The question was which of 8 crystals of two elements had a maximum zone-centre phonon frequency without LO shift of 893.5 cm⁻¹, within 10.0 cm⁻¹. We calculated the maximum zone-centre phonon frequency without LO shift one candidate at a time, with SevenNet-l3i5 in SevenNet 0.13.0.

From earlier calculations we already had the volume per atom of each candidate, listed below.

| candidate | structure | volume per atom (Å³) |
|---|---|---|
| Ni3Pd | Cu3Au type | 12.1 |
| Ge5Pb3 | C222 | 24.8 |
| Si7C5 | P3m1 | 11.7 |
| ScAs | rock salt | 20.7 |
| Cu2O | Pn-3m | 13.1 |
| Al2Mo | CdI2 type | 15.2 |
| BaSi | Cmcm | 32.0 |
| Ni4Ru5 | I4/mmm | 12.6 |

The choice was guided by earlier results for crystals of two elements, where those with a larger volume per atom mostly had a lower maximum zone-centre phonon frequency without LO shift. We picked Ni3Pd to start with, and it came out at 235.6 cm⁻¹. With the result below the target, we chose Si7C5, which had a smaller volume per atom at 11.7 Å³, and got 896.7 cm⁻¹. That matched the target of 893.5 cm⁻¹, and the search ended after two runs.